This section determines the biaxial strain in the (0001) plane at which the in-plane stress of Nb3CN2 (P-3m1) reaches −11.7 GPa, within 1.0 GPa, using PBEsol calculations in VASP. Runs can be carried out at -2.4, -1.2, +1.2 and +2.4 %, and at no other setting.

A first calculation at −1.2 % yields −5.8 GPa. It is known that more stretching needs more tensile stress. As the result so far is too high, the search moves to −2.4 %, where the value is −12.2 GPa. This value lies within the tolerance of the target, so the search stops here.